Using GPAW 26.7.0 with PBEsol, we locate the biaxial strain in the (001) plane at which GaInSe2 (P4/mmm) reaches a mean nearest-neighbour distance of 2.786 Å to within 0.004 Å. The available settings are limited to 0, +1.5, +3 and +4.5 %.

Our starting point is 0 %, with a result of 2.809 Å. Because the first run already sits at the end of the available range and its result is too high, the search continues on the one remaining side with +1.5 %, which yields 2.784 Å. This satisfies the tolerance, and the search concludes.